## Candidates for a given effective electron mass from crystals of four elements

Among 12 crystals of four elements, which one has an effective electron mass of 0.416 mₑ? The tolerance is 0.080 mₑ. Candidates are calculated one after another with LDA in VASP 6.6.1. All calculations start from structures that PBE had already relaxed.

Earlier calculations give the band gap for every candidate. The following table lists them.

```
candidate   structure  band gap (eV)
Al3Ga2AsP4        R3m            1.1
ZrHfSi2O8        Cmm2            2.7
Sc3AlIn2N6       C2/m            1.5
Al2CuAgSe4        I-4            0.7
Sr3Ti2PbO9     P4/mmm            0.8
ScPb2SbO6       Fm-3m            2.5
BaSrHf2O6      P4/mmm            3.4
Sr3Ti2SnO9     P4/mmm            1.7
Sc2ZrHfO7      Cmc2_1            2.9
Sc2ZrSiO7      Cmc2_1            2.2
NbPb2BiO6        Pmm2            1.5
HfSiGeO6           P2            4.1
```

Within crystals of four elements, the band gaps and effective electron masses from earlier results mostly rise together. A larger band gap thus points to a larger effective electron mass. This guides which candidate is tried next.

First, Sr3Ti2SnO9 is calculated. The result is 0.608 mₑ. Too high, so we move to a smaller band gap. The candidate is Sc3AlIn2N6, at 1.5 eV. The calculation yields 0.558 mₑ. The target is lower than this result. A candidate with a smaller band gap is therefore chosen. Al3Ga2AsP4, at 1.1 eV, gives 0.348 mₑ. The tolerance is met by this crystal. The search took three runs in total.